## Target density of NiRu3 (P-6m2) by varying the biaxial strain in the (0001) plane

We searched for the biaxial strain in the (0001) plane that brings the density of NiRu3 (P-6m2) to 11.23 g/cm³ within 0.02 g/cm³, using WC in SIESTA 5.4.2. Runs are available only at 0, +1, +2 and +3 %.

Starting at +1 %, we obtain 11.53 g/cm³.

The current value is too high. Stretching a crystal usually lowers its density, so +2 % is the next choice, and it gives 11.38 g/cm³.

A linear estimate from the last two runs puts the target at about +3.0 %, so we run the closest setting, +3 %, and get 11.23 g/cm³.

This lies close enough to the target of 11.23 g/cm³, and the search is complete after three runs.